Calculations with PBE+D3(BJ) in CP2K determine the thickness of a hydrogen-capped film with (110) faces that brings the minimum direct gap of GeSn (zinc blende) to 1.741 eV within 0.060 eV. Calculations can be run at 4.3, 6.5, 8.6 and 10.8 Å and at no other settings.

Run 1 at 6.5 Å: 1.154 eV. The value is too low, and the direction is not yet known. A second run at 10.8 Å gives 0.518 eV. The step went the wrong way. Reversing to 4.3 Å gives 1.766 eV. The search is complete after three runs, as this result lies within tolerance.

The runs described above, in order:

```json
[
  {"thickness (Å)": 6.5, "minimum direct gap (eV)": 1.154},
  {"thickness (Å)": 10.8, "minimum direct gap (eV)": 0.518},
  {"thickness (Å)": 4.3, "minimum direct gap (eV)": 1.766}
]
```